**Finding the biaxial strain in the (111) plane that gives Sr2ZrTiO6 (Fm-3m) a target strain normal to the plane**

This search looks for the biaxial strain in the (111) plane at which Sr2ZrTiO6 (Fm-3m) reaches a strain normal to the plane of 1.7 %, within 0.2 %. I ran the calculations with PET-OMat-S+D3(BJ) in UPET. I can only run calculations at the following settings: -2, -1, +1 and +2 %.

At −1 %, the first result was 0.8 %.

The value so far is too low. Since a crystal that is stretched in a plane usually gets thinner across it, I moved to −2 %, which gave 1.7 %. With 1.7 % at −2 %, the target of 1.7 % is met after two runs.